# A search for a target mean nearest-neighbour distance of BaBiO3 (C2/m) by adjusting the shear strain between [010] and [001]

At which shear strain between [010] and [001] does the mean nearest-neighbour distance of BaBiO3 (C2/m) come to 2.2663 Å, within 0.0005 Å? This is answered with calculations using PBEsol in VASP. At settings other than 0, +2.25, +4.5 and +6.75 %, no runs could be done.

The first run, at 0 %, gives 2.2654 Å. With the first run at the limit of the range and its value too low, only the settings on the far side were left to try. +2.25 % came next and gave 2.2680 Å. The search ended without a match. Between the adjacent settings 0 % and +2.25 % the result passes 2.2663 Å, but neither setting is within the tolerance. The best is 0 %, with 2.2654 Å, and a straight line between the two points reaches the target at about +0.8 %.